On the strain along [0001] under uniaxial stress required for a given maximum zone-centre phonon frequency without LO shift of BaInAuAs2 (P3m1)

The question considered here is which strain along [0001] under uniaxial stress gives BaInAuAs2 (P3m1) a maximum zone-centre phonon frequency without LO shift of 191.41 cm⁻¹, to within 0.70 cm⁻¹. It is answered with PBEsol calculations carried out in GPAW 26.7.0. The set of settings at which calculations were possible is limited to -3, -1.5, 0, +1.5 and +3 %.

The starting point is +1.5 %, for which the calculation returns 196.92 cm⁻¹. Being too high, the first value calls for a second run, since the appropriate direction cannot be inferred from one result. At -1.5 %, the value is 203.17 cm⁻¹.

Drawing a straight line through the two most recent results suggests about +4.1 %. The run is therefore made at +3 %, the nearest available setting, and yields 191.35 cm⁻¹. The target is thus reached within the tolerance, and the search ends here.

The following table gathers the runs described in this section, listed in the order in which they were performed.

| strain (%) | max. phonon at Γ, no LO shift (cm⁻¹) |
|---|---|
| 1.5 | 196.92 |
| -1.5 | 203.17 |
| 3 | 191.35 |